Calculations with PBEsol in VASP, done one candidate at a time, were used to find which of 13 crystals that contain indium has a formation energy of -2.94 eV/atom, within 0.06 eV/atom. Each candidate already has a calculated mean nearest-neighbour distance from earlier work. These are the values:

| candidate | mean nearest-neighbour distance (Å) |
|---|---|
| LaScInN3 (Imm2) | 2.23 |
| AlGa2InAs4 (P3m1) | 2.48 |
| In6FeOs (Pmn2_1) | 2.61 |
| V3In2N (P4_132) | 2.28 |
| In2B2AsP3 (Pmm2) | 2.17 |
| Ti3InN2 (P6_3/mmc) | 2.21 |
| AlGa3In2As6 (P3m1) | 2.48 |
| Sc2AlIn3N6 (C2/m) | 2.18 |
| GaInAu2S4 (P222_1) | 2.39 |
| Sc2AlInO6 (P-6m2) | 2.00 |
| In3AuP2Te2 (P-4m2) | 2.62 |
| ScIn5N6 (P-4m2) | 2.14 |
| AlGaInAs3 (Pm) | 2.48 |

The choice is guided by earlier results for crystals that contain indium, where a larger mean nearest-neighbour distance mostly came with a higher formation energy.

First candidate: In3AuP2Te2, with a formation energy of -0.16 eV/atom. That is above target. Next is Sc2AlInO6, with a smaller mean nearest-neighbour distance of 2.00 Å. Result: -2.91 eV/atom. This crystal meets the target within the tolerance. Total: two runs.